Tuning the volume per atom of NbN (WC type) by biaxial strain in the (0001) plane

Calculations with PBE in VASP are used to find the biaxial strain in the (0001) plane that brings the volume per atom of NbN (WC type) to 10.500 Å³, within 0.020 Å³. Calculations can be done at -2.4, -1.6, -0.8 and 0 % and at no other setting.

The first run, at 0 %, gives 10.927 Å³. It is known that stretching a crystal usually gives it more volume. With the current value too high, the search continues at -0.8 %, which yields 10.784 Å³. By a linear estimate from the last two runs, the target lies at about -2.39 %. The next run is at -2.4 %, the nearest available setting, and gives 10.503 Å³. This agrees with 10.500 Å³ to within the tolerance, and the search is complete.